For GaInP2 (P-4m2), the biaxial strain in the (001) plane is to be found at which the in-plane stress equals 2.0 GPa to within 0.2 GPa. The question is answered by calculations with MACE-MPA-0, using MACE. No settings other than -2, -1, +1 and +2 % were considered in the calculations.

The value obtained in the first run, at +1 %, is 1.0 GPa.

The next run used +2 %, which gave 1.9 GPa. This setting was chosen on the side indicated by physics, since more stretching needs more tensile stress and the preceding value was too low. This meets the target: at +2 %, 1.9 GPa is obtained. In total, two runs were made.